The aim of this experiment is to find the pressure at which ZnPbSeS (P4/mmm) has a lattice parameter a of 3.91 Å, with a tolerance of 0.01 Å. The runs use r2SCAN in GPAW. We can perform runs at 0, 2, 4 and 6 GPa, but at no other settings.

Run 1 is made at 0 GPa. It gives 3.98 Å. The present result is too high, and pressure usually shortens the lattice parameters. This points to 4 GPa as the next setting. There the value comes out at 3.91 Å. This value satisfies the tolerance, so the protocol stops at this point.